**Screening crystals that contain oxygen for a given value of density**

This section searches 13 crystals that contain oxygen for one whose density is 3.27 g/cm³, within 0.10 g/cm³. Each candidate is calculated in turn with LAK in VASP 6.6.1. The mean atomic mass of each candidate is already known and is listed below.

| candidate | structure | mean atomic mass (u) |
|---|---|---|
| HfSi2GeO8 | I-4m2 | 36 |
| HfSiO4 | Cmmm | 45 |
| K2GePbO4 | C2 | 53 |
| CsBrO3 | R3m | 52 |
| HfSnO3 | R3m | 69 |
| Li3Al2GaO6 | P31m | 20 |
| Zn4SiSnO8 | F-43m | 38 |
| Zr3GeO8 | Pmmm | 40 |
| ScInO3 | P3m1 | 42 |
| HfTiSi2O8 | I-4m2 | 34 |
| SrRu2PbO6 | P4/mmm | 59 |
| BiO2 | P4_2/mnm | 80 |
| Sr2SnPbO6 | Fm-3m | 60 |

Earlier results for crystals that contain oxygen show that those with a higher mean atomic mass mostly have a higher density. This guides the choice of the next candidate. The first candidate is HfSnO3, and its density comes out as 7.85 g/cm³. The result is too high. Turning to a lower mean atomic mass, the next candidate is Li3Al2GaO6 (20 u), which gives 3.24 g/cm³. The search ends here, as this crystal is the one that was looked for.